**Finding the biaxial strain in the (111) plane that gives SiC (zinc blende) a target strain normal to the plane**

The question is at which biaxial strain in the (111) plane the strain normal to the plane of SiC (zinc blende) reaches 0.105 %, within 0.020 %. I approached it with Tersoff calculations in LAMMPS. Runs are possible at -1, -0.5, +0.5 and +1 % and at no other settings.

At −1 %, the calculation gives 0.195 %. At this point the result is too high. It is known that a crystal that is stretched in a plane usually gets thinner across it, so the search moves to −0.5 %. This gives 0.096 %. With the result inside the tolerance, the search stops at this point.